Searching among films with (110) faces for a given electron affinity

Our task is to find, among 11 films with (110) faces, a crystal whose electron affinity equals 4.06 eV within 0.10 eV. Calculations with PBEsol in GPAW 26.7.0 are carried out for one candidate at a time. Earlier work has established the band gap of all candidates. The values are as follows.

| candidate | crystal structure | film | band gap (eV) |
|---|---|---|---|
| Ge2N2O(110) | Cmc2_1 | 19.7 Å | 2.080 |
| Li3ICl2(110) | I4/mmm | 13.7 Å | 4.659 |
| Al2O3(110) | C2/m | 5.7 Å | 3.929 |
| Cs2PtH6(110) | Fm-3m | 12.5 Å | 3.693 |
| CaSO4(110) | F-43m | 12.0 Å | 4.901 |
| CaCl2(110) | fluorite | 7.0 Å | 4.287 |
| ZnCdTe2(110) | I-42d | 4.4 Å | 2.176 |
| InAlSb2(110) | I-42d | 9.0 Å | 0.755 |
| Pb3TeSe2(110) | P2/m | 11.4 Å | 0.404 |
| CuCl(110) | zinc blende | 7.5 Å | 1.412 |
| HfTiO4(110) | I4_1md | 9.4 Å | 2.962 |

Earlier results for films with (110) faces show that those with a larger band gap mostly have a smaller electron affinity. This guides the choice of the next candidate.

Starting with Cs2PtH6(110), we obtain 1.47 eV. Too low a value calls for a smaller band gap. The next candidate is InAlSb2(110), at 0.755 eV, and it yields 4.02 eV. This meets the requirement, and the search is complete after two runs.